Which of the crystals of four elements has the wanted density: work so far

Using PET-OMat-S in UPET, we calculate the density of 14 crystals of four elements one at a time until we find one at 10.1 g/cm³, within 0.3 g/cm³.

The mean atomic mass is already known for each candidate and is listed in the table below.

| candidate | structure | mean atomic mass (u) |
|---|---|---|
| TiTaPt2Si4 | P2/m | 91.4 |
| FeNi3PtIr3 | P-4m2 | 125.5 |
| CuAgPdSn | P2_1 | 99.1 |
| SnPb3Te2S2 | P4/mmm | 132.5 |
| Al3Ga3AsP5 | P1 | 43.3 |
| Li2GePbS4 | P-42_1m | 52.7 |
| KVCuN2 | P-4m2 | 36.3 |
| CrOsSb3As | Pm | 113.7 |
| Ca3Cu2Cl2O4 | I4/mmm | 34.7 |
| FeCo5NiPt | Immm | 75.5 |
| Co3Sn2TeSe | R3m | 88.7 |
| AlGa3Sb2As2 | Pm | 78.7 |
| ScZrNi3Ru3 | P-4m2 | 76.9 |
| Al3GaAsP3 | Pmm2 | 39.8 |

For crystals of four elements, previous results suggest that the mean atomic mass and the density tend to rise together: a higher mean atomic mass mostly means a higher density. The search makes use of this. The first candidate is Al3Ga3AsP5, and its density comes out as 3.4 g/cm³. The target lies higher, so we went to a crystal with a higher mean atomic mass: CuAgPdSn, at 99.1 u, which gives 9.8 g/cm³. With this value inside the tolerance, the search is complete and this crystal is the answer.